The mean nearest-neighbour distance of CaSn (Cmcm) as a function of the strain along [001] under uniaxial stress

Using UPET 0.3.1 with PET-OMat-S, we search for the strain along [001] under uniaxial stress at which the mean nearest-neighbour distance of CaSn (Cmcm) equals 3.097 Å to within 0.001 Å. Calculations can be run only at the settings -2, -1, 0, +1 and +2 %.

The first run, at -2 %, gives 3.094 Å.

We know that stretching a crystal usually moves its atoms apart. With the current value too low, this points to -1 % as the next setting, and the run there gives 3.098 Å.

With this, the target of 3.097 Å is met within the tolerance, and we stop.